This section determines, by r2SCAN calculations in VASP 6.6.1, the biaxial strain in the (001) plane that brings the mean nearest-neighbour distance of HfTiO4 (Pmmm) to 1.988 Å with a tolerance of 0.002 Å. The set of permitted settings is limited to -2, -1, 0, +1 and +2 %, and any run must use one of these.

The first run, at +2 %, gives 2.025 Å.

The value so far is too high. Since stretching a crystal usually moves its atoms apart, the next setting lies on the side this indicates, and 0 % gives 2.001 Å.

The last two points, joined by a straight line, meet the target at around −1.1 %. Taking the nearest available setting, −1 %, the result is 1.988 Å.

With this the target of 1.988 Å is met to within tolerance, and no further runs are needed.